Using PBE in GPAW 26.7.0, I searched for the biaxial strain in the (001) plane at which Be2C (antifluorite) has a density of 2.449 g/cm³, to within 0.008 g/cm³. The available runs cover -1.6, -0.8, 0, +0.8 and +1.6 % and nothing in between.

At 0 % the result is 2.431 g/cm³. At this point the value was too low, and it is known that stretching a crystal usually lowers its density. Following that, I tried −1.6 %, which gave 2.507 g/cm³. The target lies between the results at −1.6 % and 0 %, so I run −0.8 %, between them. It gives 2.469 g/cm³. Neither −0.8 % nor 0 % gives a result within the tolerance, although these neighbouring settings bracket the target of 2.449 g/cm³. 0 % is the closer of the two, with 2.431 g/cm³. If the value changes linearly between them, the target lies at about −0.38 %.